Matching a target band gap within crystals of three elements

Using TASK in GPAW, we compute the band gap of 15 crystals of three elements one by one until a candidate reaches 2.885 eV within 0.200 eV. All calculations use structures that we first relax with PBE.

For every candidate, the mean atomic mass is already known and appears in the table below.

| candidate | structure | mean atomic mass (u) |
|---|---|---|
| Ga4As3P | P3m1 | 66.8 |
| SiSnC2 | P3m1 | 42.7 |
| Ga3SbAs2 | Cm | 80.1 |
| TiNiSi | half-Heusler | 44.9 |
| GaInAs2 | P-4m2 | 83.6 |
| GaAl3As4 | Pm | 56.3 |
| CaSnO3 | cubic perovskite | 41.4 |
| AlGaO3 | Cm | 28.9 |
| MgTlH3 | cubic perovskite | 46.3 |
| GaTlSe2 | I222 | 108.0 |
| KNaCl2 | P-3m1 | 33.2 |
| SiGeO4 | Cmmm | 27.5 |
| Rb3Au3Sb2 | R-3m | 136.4 |
| BaTiO3 | cubic perovskite | 46.6 |
| Si5Ge5Sn2 | P3m1 | 61.7 |

The choice of candidates follows a trend seen in earlier results for crystals of three elements. In these, a higher mean atomic mass usually comes with a smaller band gap.

Our first calculation, for Si5Ge5Sn2, gives 0.177 eV.

A lower mean atomic mass should raise the result, so we calculate AlGaO3, with 28.9 u, and find 4.821 eV.

From a straight line through the two most recent results, the target corresponds to a mean atomic mass of about 42.6 u. The closest remaining crystal is SiSnC2 (42.7 u), with a result of 1.661 eV.

A linear estimate from the last two results places the target near a mean atomic mass of 37.4 u. The nearest remaining candidate, CaSnO3 with 41.4 u, yields 3.014 eV.

This makes it the crystal sought, and the search stops here.